**The minimum direct gap across crystals of four elements and the search for a target value**

Using HSE06 in the unnamed code, we calculate the minimum direct gap of 11 crystals of four elements one by one until a value of 2.8 eV, within 0.1 eV, is found. All structures used here were relaxed beforehand with r2SCAN. For all candidates, the mean atomic mass is known in advance, as given in the following table.

| candidate | structure | mean atomic mass (u) |
|---|---|---|
| ScZnGaO4 | R3m | 35 |
| Ba2ZrHfO6 | P4/mmm | 64 |
| La2ZrPbO6 | R32 | 67 |
| Ba2HfTiO6 | P4/mmm | 60 |
| Lu2ScAlO6 | C2/m | 52 |
| Sc2AlGaN4 | I-4 | 30 |
| Cd2SiSnP4 | I-4 | 62 |
| ZrAl2PbO6 | R32 | 45 |
| CaMgC2O6 | R-3 | 18 |
| Sc2ZrPbO6 | R32 | 48 |
| Ga2In2AsP3 | R3m | 67 |

Earlier results for crystals of four elements show a tendency for the minimum direct gap to be smaller when the mean atomic mass is higher. This is used to guide the selection. A first calculation for ZrAl2PbO6 yields 3.9 eV. The result lies above the target. Moving to a higher mean atomic mass, we calculate Ba2HfTiO6 (mean atomic mass 60 u) and find 3.4 eV. Since the result is too high, the next candidate should have a higher mean atomic mass. We choose La2ZrPbO6, with 67 u, and obtain 2.8 eV. This crystal is therefore the one that was sought, and the search ends after three runs.